The target is a minimum direct gap of 7.980 eV for RbF (rock salt), within 0.005 eV. The setting to vary is strain along [001] under uniaxial stress. Each run uses HSE06@PBE in GPAW 26.7.0. Before these calculations, the structures were relaxed. The method for that step was PBEsol. The settings at which a calculation may be performed are restricted to -1, 0, +1 and +2 %.

The search begins at +1 %. There the value is 7.921 eV. The value is too low. With one run, the direction is open. A second run at +2 % yields 7.879 eV. A linear estimate from the last two runs points to about -0.4 %. The run at 0 % is the nearest possible. Its value is 7.964 eV. The result came closer to the target. The next run moves further, to -1 %. It yields 7.981 eV. This result is within the tolerance. In total the search used four runs. Between the runs, the value 7.980 eV is reached at roughly -0.94 %. This comes from interpolation.